Among 9 crystals of space group P-43m that contain sulfur, we look for one with an elastic constant C11 of 66 GPa, within 3 GPa. We calculate candidates one by one with PBEsol in Quantum ESPRESSO 7.5. The table lists the mean nearest-neighbour distance of every candidate, taken from earlier calculations.

| candidate | mean nearest-neighbour distance (Å) |
|---|---|
| Cd4SeS3 | 2.544 |
| Be4SeS3 | 2.118 |
| Li3NbS4 | 2.358 |
| Hg4SeS3 | 2.565 |
| NbAg3S4 | 2.398 |
| Cs4SeS4 | 2.867 |
| ZnCd3S4 | 2.408 |
| NbCu3S4 | 2.315 |
| Zn3CdS4 | 2.351 |

For crystals of space group P-43m that contain sulfur, earlier results link a larger mean nearest-neighbour distance to a lower elastic constant C11 in most cases. We let this steer the search.

1. We begin the search with Be4SeS3 and obtain 152 GPa.
2. Since the value lies above the target, we move to a larger mean nearest-neighbour distance and take Cd4SeS3, at 2.544 Å. It yields 72 GPa.
3. A straight line through the last two results puts the target at a mean nearest-neighbour distance of about 2.576 Å. Of the candidates left, Hg4SeS3 comes nearest (2.565 Å), and it gives 68 GPa.

The result lies within the tolerance of the target, which makes this the crystal we seek.